Finding a crystal with a chosen volume per atom among crystals of space group I4_132

Target: a volume per atom of 12.64 Å³, within 1.00 Å³. Candidates: 8 crystals of space group I4_132. I calculate them one by one with PBE, in the unnamed code. Each candidate with its known mean atomic mass:

```
candidate  mean atomic mass (u)
P                          31.0
Ca2Ge3                     59.6
As                         74.9
CuO                        39.8
Sb                        121.8
Mg2Ge3                     53.3
B                          10.8
Rb2Ge3                     77.8
```

Earlier results for crystals of space group I4_132 show that those with a higher mean atomic mass mostly have a larger volume per atom. I use this to choose candidates.

I start with Mg2Ge3. Its volume per atom comes out at 28.76 Å³. That is above the target. Next is P, with a lower mean atomic mass of 31.0 u. Result: 28.59 Å³. The result is above the target, so the next pick has a lower mean atomic mass. That is B, with 10.8 u, and it gives 12.59 Å³. This is the crystal I was looking for.